Finding the biaxial strain in the (001) plane that gives Ti2SiGe (Pmmm) a chosen strain normal to the plane

Which biaxial strain in the (001) plane gives Ti2SiGe (Pmmm) a strain normal to the plane of 2.149 %, within 0.400 %? Runs with PBE in VASP settle it. The available settings are -3, -1.5, +1.5 and +3 %, and no others can be run.

Starting at +3 % gives −4.934 %.

+1.5 % comes next, because a crystal that is stretched in a plane usually gets thinner across it and the value so far is too low. It gives −2.293 %.

A straight line through the two latest runs points to about −1.0 %. The run at −1.5 %, closest to it, gives 1.921 %.

This meets the target of 2.149 % within the tolerance, and the search ends after three runs.